Finding the share of P replaced by Sb that sets the density of AlP (zinc blende)

We seek the share of P replaced by Sb that brings the density of AlP (zinc blende) to 3.44 g/cm³. The tolerance is 0.09 g/cm³. Calculations use PBE in Quantum ESPRESSO. Calculations are available only at 0, 25, 50, 75 and 100 %.

A first run at 25 % yields 2.92 g/cm³. This is too low. One run does not show which way to go. A second run at 50 % gives 3.42 g/cm³. It matches the target of 3.44 g/cm³ within the tolerance. No further runs are needed.